The question was which biaxial strain in the plane normal to [001] gave TiC (rock salt) a volume per atom of 10.92 Å³, within 0.05 Å³. It was answered with calculations using r2SCAN in the unnamed plane-wave code. The set of settings at which runs could be made was restricted to -1.24, -0.84, 0, +0.84, +4 and +4.98 %.

A first calculation was made at 0 %. The result was 10.13 Å³.
The current value was too low, and stretching a crystal usually gives it more volume. Accordingly, +4.98 % was chosen as the next setting. Its run gave 10.93 Å³.
This met the tolerance, and no further runs were needed. In total, two runs were made.
Interpolating between the runs, exactly 10.92 Å³ would have been reached at about +4.918 %.